**Selecting from crystals of four elements by minimum direct gap**

This search covers 11 crystals of four elements, and the aim is a minimum direct gap of 2.29 eV within 0.07 eV. Candidates are calculated one by one with RPBE+D3 in GPAW. Before these calculations, all structures were relaxed with PBE.

Each candidate's mean atomic mass, known beforehand, appears in the table below.

```
candidate           mean atomic mass (u)
MgHgTeSe (Pmm2)                   107.87
Mg2CdAsP (P3m1)                    53.38
RbLiBi2O4 (C2)                     71.80
K4BeAsP (R3m)                      38.76
KLaSn2O6 (Amm2)                    51.14
CaZnCdTe3 (P3m1)                  100.11
LiMg6GaO8 (P4/mmm)                 21.91
AlGaInP3 (P3m1)                    50.74
Ba2ZnBiAs (Ima2)                  124.79
MgZnCdTe3 (P3m1)                   97.48
RbAgBi2O4 (C2)                     84.41
```

Earlier results for crystals of four elements show that those with a higher mean atomic mass mostly have a smaller minimum direct gap, and this guides the choice. The search opens with RbLiBi2O4, which gives 2.44 eV. The value lies above the target, so the search turns to a higher mean atomic mass and takes RbAgBi2O4, at 84.41 u. This gives 2.25 eV. That value lies close enough to 2.29 eV, and this crystal ends the search after two runs.